The question considered here is which pressure gives ZnSnO2 (P4mm) an effective hole mass of 0.89 mₑ, to within 0.05 mₑ. It is answered with r2SCAN+rVV10 calculations carried out in the unnamed plane-wave code. The set of settings at which calculations were possible is limited to 0, 1.5, 3 and 4.5 GPa.

A first run is made at 0 GPa, giving 1.50 mₑ. A value that is too high at an extreme setting leaves only one direction open. Accordingly, 1.5 GPa was examined next, and it gave 0.86 mₑ.

This value meets the target of 0.89 mₑ within the tolerance, so no further runs are required. The runs, when interpolated, suggest that the value would equal 0.89 mₑ exactly at about 1.43 GPa.